Calculations with MS2 in GPAW are used to find the strain along [0001] under uniaxial stress at which InAlN2 (P3m1) has a minimum direct gap of 1.03 eV, within 0.01 eV. These calculations start from structures relaxed with another method, PBEsol. Only the settings 0, +0.5, +1 and +1.5 % are supported for runs.

A first calculation at +1.5 % gives 0.90 eV. Only settings on one side of the first run remain, since that run sat at the end of the range and fell below the target. Running +1 % gives 0.95 eV. A straight line through the last two runs reaches the target at about +0.20 %. The nearest available setting is 0 %, which gives 1.03 eV. With this result inside the tolerance, the workflow finishes after three runs.